To find which of 11 crystals of space group P3m1 reaches a minimum optical phonon frequency of 58.0 cm⁻¹ to within 3.0 cm⁻¹, candidates were calculated in turn using PET-OMat-S as implemented in UPET.

Earlier calculations give the bulk modulus for each candidate, as shown below.

\begin{tabular}{lr}
\hline
candidate & bulk modulus (GPa) \\
\hline
Zn5HgTe4Se2 & 43.6 \\
Zn5Hg3Te8 & 38.1 \\
NiCuSn3 & 64.2 \\
TiSi4C5 & 191.4 \\
AlGa4InAs6 & 57.3 \\
TiGe3C4 & 159.7 \\
Cd2Hg2TeS3 & 44.5 \\
HfNbMo2C2 & 213.0 \\
Pd2Ir2SiGe & 152.4 \\
CrMoCN & 302.0 \\
Mg3HgTe3S & 36.9 \\
\hline
\end{tabular}

For crystals of space group P3m1, earlier calculations indicate that the minimum optical phonon frequency is mostly higher where the bulk modulus is higher. The search made use of this.

For Pd2Ir2SiGe, the first crystal calculated, the minimum optical phonon frequency is 94.6 cm⁻¹. The result lies above the target, and the search moves to a lower bulk modulus. For AlGa4InAs6 (57.3 GPa) the calculation yields 33.1 cm⁻¹. A linear estimate from the two latest results places the target near a bulk modulus of 95.8 GPa. The nearest remaining crystal is NiCuSn3 (64.2 GPa), which yields 57.1 cm⁻¹. NiCuSn3, at 57.1 cm⁻¹, fulfils the requirement, completing the search after three runs.